The exercise asked which of 10 crystals that contain caesium had an electronic permittivity of 4.0, within 0.1. The electronic permittivity was calculated with PBEsol in VASP, one candidate at a time.

Each candidate's band gap had been calculated earlier. The values were as follows.

```
candidate	band gap (eV)
CsTiTlCl6 (P3m1)	2.18
Cs2Pt3S4 (Fmmm)	1.54
Cs2PtS2 (Immm)	1.13
Cs2HF (R-3m)	3.14
Cs2PtF6 (Fm-3m)	2.70
Cs2SnF6 (Fm-3m)	5.68
CsYO2 (P6_3/mmc)	2.77
CsKCl2 (R-3m)	4.91
CsF (rock salt)	5.36
Cs2S (P6_3/mmc)	2.18
```

For crystals that contain caesium, earlier results indicated that a larger band gap mostly went with a lower electronic permittivity. We used this to choose among the candidates.

The first candidate was Cs2PtF6, whose electronic permittivity came out as 2.3.

The last value fell short of the target, so Cs2PtS2, with its smaller band gap of 1.13 eV, was calculated next, giving 6.0.

Being too high, the result led to the choice of CsTiTlCl6, a crystal with a larger band gap of 2.18 eV, which yielded 3.9.

The value was close enough to 4.0, and the search stopped with this crystal.